Finding a crystal of the required substitution energy among carbon-doped crystals

This search goes through 12 carbon-doped crystals one at a time, calculating the substitution energy with PBE in VASP, until one reaches 7.95 eV within 0.10 eV. Earlier calculations give the following values of change in volume per atom for the candidates.

```
candidate,crystal structure,defect,change in volume (%)
GeSn2N4,Pm,"C-doped, cell of 28 atoms",2.1
V3Sb3N8,R3,"C-doped, cell of 28 atoms",0.9
Al5GaN6,P31m,"C-doped, cell of 36 atoms",1.0
Si7Ge3,Imm2,"C-doped, cell of 30 atoms",-4.6
Li2F,CdI2 type,"C-doped, cell of 27 atoms",7.0
Hf3N4,I-43d,"C-doped, cell of 28 atoms",0.4
LaRu3B2,P6/mmm,"C-doped, cell of 36 atoms",-0.4
Zr3HfN4,Pmmm,"C-doped, cell of 32 atoms",0.5
ZrHfTiN3,P3m1,"C-doped, cell of 24 atoms",0.6
BaSiN2,Cmce,"C-doped, cell of 32 atoms",0.9
Zr3Sn3N8,R-3m,"C-doped, cell of 28 atoms",0.9
Al3GaSb2P2,P-4m2,"C-doped, cell of 32 atoms",-3.5
```

As a guide: in earlier results for carbon-doped crystals, a larger change in volume per atom usually came with a higher substitution energy. The first candidate is C-doped Al3GaSb2P2, and its substitution energy comes out as 2.09 eV. Below target, hence a candidate with a larger change in volume per atom: C-doped Li2F, with 7.0 %, giving 8.00 eV. That matches the target of 7.95 eV. Search closed after two runs.